We want the thickness of a hydrogen-capped film with (110) faces at which SiGe (zinc blende) has a band gap of 3.30 eV, give or take 0.10 eV. I used GLLB-SC in GPAW to find it. I took structures that had already been relaxed with PBE. The runs are limited to 4, 9.9, 15.9 and 21.8 Å.

I started at 21.8 Å. That gives 1.31 eV. My first run sat at the very end of the available settings. Its value came out too low. So the search can only move in one direction. I ran 15.9 Å next. The result is 1.47 eV.

The last step helped, but not enough. 4 Å, further along, gives 3.25 eV. That result meets the target within the tolerance. No further runs are needed.